Among 12 crystals that contain thulium, one with a volume per atom of 45.2 Å³ is wanted. Results within 1.0 Å³ count as a match. The volume per atom comes from PBE calculations in VASP 6.6.1, done for one candidate after another. Each candidate has a known mean atomic mass. These values are given below.

| candidate | mean atomic mass (u) |
|---|---|
| KTmI4 (R-3m) | 119.27 |
| Sr4TmSi (Cmmm) | 91.25 |
| TmI4 (Ccce) | 135.31 |
| Tm2MgC2 (C2/m) | 77.24 |
| TmO (CsCl type) | 92.46 |
| TmI4 (Cmmm) | 135.31 |
| Na4TmSb (P4/mmm) | 63.77 |
| TmI4 (P6/mmm) | 135.31 |
| TmOsH (Cmmm) | 120.06 |
| Li4TmGe (F-43m) | 44.89 |
| TmH (rock salt) | 84.97 |
| LiTmH4 (Pmn2_1) | 29.98 |

The choice of candidate follows earlier results. For crystals that contain thulium, the mean atomic mass and the volume per atom mostly rise together.

The first crystal to be calculated is Tm2MgC2. It gives 17.6 Å³. Since the value is too low, the search moves to a higher mean atomic mass. The next candidate is TmI4 (Ccce), with 135.31 u. It gives 44.5 Å³. The result lies within the tolerance. This crystal is the answer, found after two runs.